Which of 12 crystals that contain barium has a Young's modulus of 249.9 GPa, within 7.0 GPa? The Young's modulus is calculated with SevenNet-0+D3(BJ) in SevenNet 0.13.0, one candidate at a time.

The mean nearest-neighbour distance of every candidate is known from previous calculations. Here they are.

| candidate | structure | mean nearest-neighbour distance (Å) |
|---|---|---|
| Ba2NbAlO6 | Fm-3m | 2.1548 |
| Ba2TaAlO6 | Fm-3m | 2.1558 |
| Ba2Hf2S5O | I4/mmm | 2.5324 |
| BaSrF4 | Imma | 2.5702 |
| Ba3ZrPb2O9 | P-3m1 | 2.3034 |
| Ba2TaAlO6 | P4/mmm | 2.1417 |
| BaSr2MgGe2O8 | P-3m1 | 1.9435 |
| BaSrHf2O6 | Cmmm | 2.2187 |
| BaSrCa2F8 | P2/m | 2.4133 |
| BaTl2O2 | R-3m | 2.6533 |
| Ba4Zr2HfPbO12 | I4/mmm | 2.2775 |
| Ba3HfSn2O9 | P4/mmm | 2.2525 |

Earlier results for crystals that contain barium show a pattern. Those with a larger mean nearest-neighbour distance mostly have a lower Young's modulus. That helps steer the search.

1. The search opens with Ba2TaAlO6 (Fm-3m). Its Young's modulus is 223.2 GPa.
2. That is too low, so the next candidate should have a smaller mean nearest-neighbour distance. The choice is Ba2TaAlO6 (P4/mmm), whose mean nearest-neighbour distance is 2.1417 Å. It gives 249.6 GPa.

This crystal matches 249.9 GPa closely enough. The search is over.